The density of In2TeSe (R3m) is to be brought to 5.938 g/cm³, within 0.060 g/cm³, by varying the pressure. Each run is an r2SCAN+D3(BJ) calculation in VASP. The accessible settings are limited to 0, 2, 4 and 8 GPa.

First run: 8 GPa, giving 6.652 g/cm³. The result so far is too high. As pressure raises the density, the search moves to 2 GPa, which yields 5.930 g/cm³. This lies within the tolerance of the target, so no further run is needed. Total: two runs. By interpolation, the setting for exactly 5.938 g/cm³ is about 2.07 GPa.